We look for a crystal with an ionisation energy of 3.81 eV, within 0.10 eV, among 14 films with (100) faces, calculating one candidate after another with PBE in Quantum ESPRESSO.

The band gap of every candidate is known from earlier calculations and is listed here.

```
candidate	crystal structure	film	band gap (eV)
Zn5TeSe4(100)	I-4m2	4.1 Å	1.964
ZnHg4Te5(100)	I-4m2	7.0 Å	0.766
Cd3TeSeS(100)	Imm2	8.9 Å	1.142
Zn5Se3S2(100)	I-4m2	6.0 Å	1.972
Sc2Al3GaN6(100)	C2/m	9.1 Å	0.835
Ga5Sb4As(100)	Imm2	4.3 Å	1.010
CaTa2O6(100)	P4_2/mnm	9.8 Å	3.020
Nb2O5(100)	C2/m	6.5 Å	2.121
MgSnO2(100)	P4/nmm	6.2 Å	1.944
HfGeO4(100)	Cmmm	13.2 Å	1.107
GaIn4As3P2(100)	Imm2	8.5 Å	0.888
InB2Sb3(100)	Imm2	3.9 Å	0.965
Al6Ga4Sb5As5(100)	–	8 Å, Sb at the surface	0.596
Si5Ge(100)	Imm2	3.9 Å, H-capped	2.095
```

Previous results for films with (100) faces suggest a useful rule: where the band gap is larger, the ionisation energy is mostly higher too. The search makes use of this.

Beginning with MgSnO2(100), we obtain an ionisation energy of 5.52 eV. Since the value is above the target, a crystal with a smaller band gap comes next. Sc2Al3GaN6(100), whose band gap is 0.835 eV, yields 3.86 eV. With that result, the search has found its crystal, after two runs.